# Finding the biaxial strain in the (0001) plane that gives Nb2VN3 (P-6m2) a chosen density

We look for the biaxial strain in the (0001) plane that gives Nb2VN3 (P-6m2) a density of 7.47 g/cm³, within 0.02 g/cm³, using PBEsol calculations in VASP. The available runs cover 0, +1.2, +2.4 and +3.6 % and nothing in between.

At 0 %, the first calculation yields 7.76 g/cm³.

The value so far is too high. Since stretching a crystal usually lowers its density, the next setting to try is +2.4 %, which gives 7.46 g/cm³.

With the target reached within the tolerance, no further runs are needed. In total the search took two runs.